Among 11 crystals that contain zinc, we look for a band gap of 1.39 eV with a tolerance of 0.10 eV. The band gap of each candidate is calculated with HSE06 in VASP, one at a time. All structures had first been relaxed with PBE. The properties were then calculated with another method. For every candidate, the mean atomic mass is already known. It is listed in the table below.

| candidate | structure | mean atomic mass (u) |
|---|---|---|
| ZnSnO3 | R-3 | 46 |
| Sr2ZnP2 | Ibam | 61 |
| LiZnN | half-Heusler | 29 |
| Zn3Ga2O6 | R3m | 39 |
| MnZnTeO | P3m1 | 66 |
| Mg2ZnSiO5 | Cmme | 25 |
| MgZn3O4 | P-43m | 36 |
| ZnCdHg3Te4Se | Cm | 137 |
| ZnHgSiS4 | I-4 | 60 |
| MgZnO2 | Cmmm | 30 |
| MgZnTe2 | Cmmm | 86 |

Earlier results for crystals that contain zinc show that those with a higher mean atomic mass mostly have a smaller band gap. This rule guides the choice of the next candidate.

Candidate 1 is Zn3Ga2O6, with a calculated band gap of 2.58 eV.

Too high. Following the rule of thumb, we pick MnZnTeO, with a higher mean atomic mass of 66 u. The result is 0.00 eV.

Linear estimate: a mean atomic mass of about 51 u. Nearest candidate left: ZnSnO3, with 46 u. Result: 2.96 eV.

From the last two results, a straight line points to a mean atomic mass near 57 u. ZnHgSiS4 is nearest among those left, with 60 u, and gives 2.80 eV.

To lower the result, we choose a higher mean atomic mass. The candidate Sr2ZnP2 (61 u) gives 1.45 eV.

The result lies within the tolerance around the target, which makes this crystal the answer to the search.